# The pressure at which ZrRu (CsCl type) has the wanted Drude plasma energy

Goal: find the pressure at which ZrRu (CsCl type) has a Drude plasma energy of 4.954 eV (±0.020 eV). All runs used PBEsol in VASP. Runs are only available at 0, 2, 4, 6 and 8 GPa.

First run at 2 GPa, result 5.044 eV. That is too high, and one run doesn't tell which way to go, so I tried 0 GPa: 4.952 eV. That is close enough, so the search stops after two runs. For exactly 4.954 eV, interpolation gives about 0.04 GPa.